The target is a longitudinal speed of sound of 9.21 km/s, with a tolerance of 0.20 km/s. We compute candidates from 15 crystals of two elements one after the other, using PBE+D3(BJ) in Quantum ESPRESSO 7.5. The following table gives the known mean atomic mass of each candidate:

| candidate | mean atomic mass (u) |
|---|---|
| SiC (Cmmm) | 20.0 |
| AlN (wurtzite) | 20.5 |
| CaCl2 (fluorite) | 37.0 |
| ZnO (P4_2/mnm) | 40.7 |
| P2Se3 (R-3m) | 59.8 |
| BaCl2 (fluorite) | 69.4 |
| LaS (rock salt) | 85.5 |
| InN (rock salt) | 64.4 |
| InAs (zinc blende) | 94.9 |
| LuS (rock salt) | 103.5 |
| SrCl2 (fluorite) | 52.8 |
| CdO (rock salt) | 64.2 |
| ZnO (wurtzite) | 40.7 |
| InN (wurtzite) | 64.4 |
| TeSe11 (C2) | 83.0 |

Among crystals of two elements, a higher mean atomic mass has mostly gone together with a lower longitudinal speed of sound in earlier results, and the search makes use of this.

1. We start with ZnO (wurtzite). The calculation gives 5.81 km/s.
2. Too low. Next comes SiC, with a lower mean atomic mass of 20.0 u. We obtain 9.13 km/s.

The result lies within the tolerance. We take this crystal as the answer and end the search.